### Locating the target density in a screen of crystals that contain titanium

Using LDA in GPAW, we calculate the density of 12 crystals that contain titanium one by one until one reaches 8.603 g/cm³ within 0.200 g/cm³. For guidance, the table gives the mean atomic mass of every candidate, already known.

| candidate | structure | mean atomic mass (u) |
|---|---|---|
| HfTiGe2 | Amm2 | 92.9 |
| LuTiRu2 | Heusler | 106.2 |
| Sr2TiSnO6 | Pmm2 | 43.8 |
| HfTiSiGe | Pm | 81.8 |
| TiInCu2 | Heusler | 72.4 |
| TiNbRu2 | Heusler | 85.7 |
| TiSiO4 | I-4m2 | 23.3 |
| TiCu | P4/mmm | 55.7 |
| TiNbSi4 | Amm2 | 42.2 |
| Sr2HfTiO6 | Amm2 | 49.8 |
| TiS2 | P6_3mc | 37.3 |
| Ti3AlC | Pm-3m | 36.5 |

In earlier results for crystals that contain titanium, the density is mostly higher where the mean atomic mass is higher. This is used to pick candidates.

Starting with TiSiO4, we obtain a density of 3.923 g/cm³.

Since the value is too low, we pick HfTiSiGe, whose mean atomic mass is higher at 81.8 u. The result is 8.564 g/cm³.

That matches the target of 8.603 g/cm³, so this crystal is the one sought. The search ends after two runs.